# Which of the sheets that contain sulfur reaches a target electron affinity

Which of 12 sheets that contain sulfur has an electron affinity of 5.211 eV, within 0.070 eV? We calculate the electron affinity candidate by candidate with r2SCAN+D3(BJ) in VASP 6.6.1.

For each candidate, the band gap is known from earlier calculations. The table lists these values.

```
candidate                           form  band gap (eV)
HfSnS4                      single layer          0.715
HfPt2S6                         2 layers          1.538
Hf3SeS5                         3 layers          1.412
Zr2PtSnS8                       2 layers          1.390
Cu2SO4                          3 layers          1.789
Bi2S2O                      single layer          1.155
Nb2SeS3Br4                      3 layers          1.496
HfS3                            2 layers          1.452
GaS         turned 180°, S over a hollow          2.445
InS                             4 layers          1.537
ZrS2                            5 layers          1.288
ZrHfS4                          2 layers          1.473
```

Among sheets that contain sulfur, a larger band gap has mostly gone together with a smaller electron affinity in earlier results, and the search makes use of this.

Candidate one is InS, which yields 4.603 eV. This is too low, so we take a crystal with a smaller band gap next: ZrS2, whose band gap is 1.288 eV. It gives 5.344 eV. A linear estimate from the last two results places the target near a band gap of 1.333 eV. We take Zr2PtSnS8, the closest remaining candidate at 1.390 eV, and obtain 5.376 eV. With Zr2PtSnS8 we move away from the target despite its band gap. We keep searching. Since the result is too high, we go to a larger band gap: ZrHfS4, at 1.473 eV, gives 5.247 eV. This crystal matches the target of 5.211 eV, and the search stops after four runs.